**Which share of Zr replaced by Hf gives Zr2SiC (Pmc2_1) the wanted lattice parameter c**

r2SCAN calculations in the unnamed code are used to find the share of Zr replaced by Hf that gives Zr2SiC (Pmc2_1) a lattice parameter c of 6.69 Å. A result within 0.01 Å counts as a match. Calculations can be run at 0, 25, 50, 75 and 100 % and at no other settings.

The search starts at 100 %. The result there is 6.66 Å. The first run sat at the edge of the available settings. It came out too low. Settings on only one side are left to try. The run with 75 % gives 6.69 Å. The result meets the target within the tolerance. No further runs are needed.